We look for a crystal with a minimum direct gap of 0.8 eV, allowing 0.1 eV, among 14 crystals of three elements. One candidate at a time is calculated with r2SCAN+rVV10 in the unnamed code. The following table gives the known mean atomic mass of every candidate.

\begin{tabular}{lrr}
\hline
candidate & structure & mean atomic mass (u) \\
\hline
Hf3TiS8 & P-3m1 & 69.98 \\
KTaO3 & Cmcm & 53.61 \\
Al11InO17 & P6\_3/mmc & 23.57 \\
MgZn4Te5 & I-4m2 & 92.38 \\
CdCo2O4 & Pmmn & 42.04 \\
PtSnS4 & C2/m & 73.67 \\
ZnSeO4 & I4\_1/a & 34.72 \\
BaNiF6 & R-3m & 38.75 \\
MgGa2Se4 & R-3m & 68.52 \\
Ga3AlN4 & R-3m & 36.52 \\
MgSnO2 & P4mm & 43.75 \\
WMoSe4 & P-6m2 & 99.28 \\
CaZnO2 & P-4m2 & 34.36 \\
WMoO4 & P-6m2 & 57.30 \\
\hline
\end{tabular}

To choose among the candidates, we use what earlier results for crystals of three elements show: a higher mean atomic mass mostly comes with a smaller minimum direct gap.

The search starts with CaZnO2, which gives 2.4 eV. That is too high, so the next candidate has a higher mean atomic mass: MgGa2Se4, with 68.52 u. It gives 0.8 eV. This is close enough to 0.8 eV, so this crystal is the answer to the search.